This page tracks a search among 14 crystals that contain tellurium. The goal is a band gap of 1.398 eV, give or take 0.100 eV. Candidates are calculated one by one with vdW-DF-cx in SIESTA 5.4.2. The geometries come from an earlier relaxation with PBE.

The table below gives the known mean atomic mass of each candidate.

```
candidate        structure  mean atomic mass (u)
BaAl4PbTe8            P422                   105
NiPdTe4               C2/m                   113
Hg5Te3Se2              R3m                   154
Li2Te         antifluorite                    47
TaNbTeC               Imm2                   103
Ge2Sb2Te5               Cm                   114
Ag2Te               P2_1/c                   114
Zn2Hg2TeSeS2            Pm                   100
RbKLa2Te4             C2/m                   114
GeSn2Te3             P-3m1                   115
ZnBe3Te2S2             R3m                    51
La4Te3N2              Pnnm                   107
IrTe2                 Pa-3                   149
MgTe                P6_3mc                    76
```

In earlier results for crystals that contain tellurium, candidates whose mean atomic mass is higher mostly have a band gap that is smaller. We rely on this when choosing.

The search begins with TaNbTeC, which gives 0.000 eV. The value falls short. MgTe has a lower mean atomic mass, namely 76 u. We calculate it and get 2.546 eV. A straight line through the last two results puts the target at a mean atomic mass of about 88 u. Of the remaining candidates, Zn2Hg2TeSeS2 comes nearest (100 u). It gives 0.156 eV. The search has stopped without a match. Going by the results so far and the search rule, the wanted crystal should have a mean atomic mass between 76 u and 100 u. None of the untried candidates falls in that range. The closest result was MgTe's, at 2.546 eV.